Target: a Grüneisen parameter of 0.56, within 0.02. Candidates: 15 crystals of space group P-4m2 that contain sulfur. Each is calculated with PBEsol in VASP, one at a time. Earlier calculations give the Debye temperature for each candidate. These values are listed below.

```
candidate,elastic Debye temperature (K)
CdHgS2,187
Zn2SO,361
Zn2SeS,309
Zn4Se3S,289
ZnCd2HgS4,223
Be2TeS,441
Hf2SiGeS2,433
Cd3HgS4,202
ZnHgS2,231
Be2SeS,548
MgZnS2,341
Cd4Se3S,189
MgHgS2,213
Zn2TeS,271
ZnCd3S4,243
```

In earlier results for crystals of space group P-4m2 that contain sulfur, Debye temperature and Grüneisen parameter mostly rise together. We pick candidates with this in mind. Cd3HgS4 is calculated first. The Grüneisen parameter is 0.41. The value is below the target, so we pick a higher Debye temperature. ZnCd3S4 has 243 K and gives 0.57. That is within the tolerance, so this crystal is the one sought. The search took two runs.